This page follows a search among 10 crystals of space group R-3c for a density of states near the Fermi level of 0.182 states/eV per atom, within 0.030 states/eV per atom. Each candidate gets its own PBEsol calculation in SIESTA.

We start from the volume per atom of each candidate, which earlier calculations provide. These values appear in the table below.

```
candidate,volume per atom (Å³)
Ag2Cl3,22.466
NiH3,5.737
TiBiO3,12.068
Ag2F3,15.260
LaCoO3,10.864
Ag2Br3,25.742
Ag2I3,30.991
VBO3,8.758
ZnHgF3,13.101
NiCl3,18.232
```

Among crystals of space group R-3c, a larger volume per atom mostly goes with a higher density of states near the Fermi level, according to earlier results. This guides which candidate we try.

For Ag2F3, the first candidate, we get 1.212 states/eV per atom. We need a lower result, so we take NiH3, with a smaller volume per atom of 5.737 Å³. The calculation gives 0.189 states/eV per atom. The search therefore ends with this crystal as the one we are looking for.